The task is to find the biaxial strain in the (001) plane at which the density of AlB7N8 (Cm) reaches 3.263 g/cm³, within 0.008 g/cm³. This is determined by calculations with GFN1-xTB in tblite. Runs are limited to 0, +1, +2 and +3 %.

A first calculation at +2 % yields 3.311 g/cm³.

The last value is too high. Because stretching a crystal usually lowers its density, the search moves to +3 %. The result there is 3.258 g/cm³.

The deviation from the target is within the tolerance, which ends the search.

For exactly 3.263 g/cm³, interpolation between the runs gives a setting of about +2.91 %.